At which share of W replaced by Mo does the maximum zone-centre vibration frequency of WO3 (ReO3 type) reach 995.88 cm⁻¹, to within 2.00 cm⁻¹? Calculations with PET-OMAD-S in UPET can answer that. The search is confined to 0, 33.3, 66.7 and 100 %, as these are the only settings at which runs can be made.

The first run, at 0 %, gives 1015.13 cm⁻¹. With the first run at a limit of the range and its value too high, the remaining candidates all lie on one side. Trying 33.3 % next gives 1009.45 cm⁻¹.

The direction was right but the distance was not, so 66.7 % comes next, with a result of 994.90 cm⁻¹. This lands close enough to the target of 995.88 cm⁻¹, and the search stops there.